**Cd5Se2S3 (R3m): finding the right pressure for a target lattice parameter c**

So for Cd5Se2S3 (R3m), we're looking for the pressure where the lattice parameter c comes out at 49.362 Å, within 0.100 Å. The runs are Stillinger-Weber, done in LAMMPS 22 Jul 2025. Runs are possible at 0, 2, 4 and 8 GPa. That's the full list.

We start at 0 GPa. That gives 51.322 Å. The last value was too high. We know pressure usually shortens the lattice parameters. That tells us the side to search. 2 GPa is next, and it gives 50.763 Å. Put a straight line through those two points. The target sits at roughly 7.0 GPa. We run 8 GPa, the nearest setting, and get 49.394 Å. That is close enough to 49.362 Å. The search is done after three runs.